Among 12 crystals of space group Imm2 that contain arsenic, a crystal with a volume per atom of 32.321 Å³, within 0.400 Å³, was sought. Candidates were calculated one after another using PBE in CP2K 2026.2. The candidates and their known mean atomic mass were as follows.

```
candidate     mean atomic mass (u)
AlGa2As2P                       58
Al5Sb2As2P                      56
Al7As2P3N2                      33
AlGaInAs3                       73
AlInSbAs3                       81
Al2GaSb2As                      74
Ga2In3As2P3                     73
GaIn2Sb2As                     103
Al2Ga3Sb2As3                    73
In3As2N                         85
In5Sb2As2P                     100
Ga5Sb2As2P                      77
```

Earlier results for crystals of space group Imm2 that contain arsenic showed that those with a higher mean atomic mass mostly had a larger volume per atom. This guided the choice of candidates. The first candidate was AlGa2As2P, with a volume per atom of 22.805 Å³. The value was too low. The search moved to a higher mean atomic mass with In5Sb2As2P (100 u), which gave 31.818 Å³. A straight line through the last two results gave about 102 u for the mean atomic mass at the target. The candidate left closest to this was GaIn2Sb2As, at 103 u, and it gave 32.198 Å³. This crystal was accepted as the one sought, which ended the search.